The search covers 8 crystals of space group C2 that contain oxygen for a minimum direct gap of 7.35 eV, within 0.10 eV. Each candidate is run separately with PBE0@PBE in GPAW. The geometries used here were relaxed with r2SCAN beforehand. The mean atomic mass of each candidate is already known:

```
candidate     mean atomic mass (u)
LaLuSi2O7                     43.8
K2GePbO4                      52.8
MgZn2CdSi2O8                  32.3
LuYTa2O8                      62.8
Si2GeCO8                      22.4
Si2GeSnO8                     31.3
Cs2GePbO4                     76.2
Rb2GePbO4                     64.3
```

Among crystals of space group C2 that contain oxygen, those whose mean atomic mass is higher have mostly shown a smaller minimum direct gap in earlier results. The search uses this as a guide.

The search starts with MgZn2CdSi2O8, which gives 5.22 eV.

The result is too low. Next comes Si2GeCO8, whose mean atomic mass is lower (22.4 u). It gives 7.57 eV.

The result is too high. Next comes Si2GeSnO8, whose mean atomic mass is higher (31.3 u). It gives 6.12 eV.

Outcome: none. By the search rule and the results so far, the mean atomic mass should lie between 22.4 u and 31.3 u. No remaining candidate has a mean atomic mass in that interval. The nearest value came from Si2GeCO8 (7.57 eV).